### NiCu2Sn (F-43m): finding the pressure that gives a chosen lattice parameter a

For NiCu2Sn (F-43m), the lattice parameter a depends on the pressure. Runs with PBE in GPAW are used to find where it equals 6.0015 Å, within 0.0090 Å. The settings open to calculation are 0, 5, 10 and 15 GPa.

Starting at 15 GPa, we obtain 5.8871 Å.

At this stage the value is too low. Because pressure usually shortens the lattice parameters, the search moves to 10 GPa. The result is 5.9391 Å.

A straight line through the last two runs reaches the target at about 4.0 GPa. The nearest available setting is 5 GPa, and it gives 5.9989 Å.

The result falls within the tolerance around the target. The search is complete after three runs.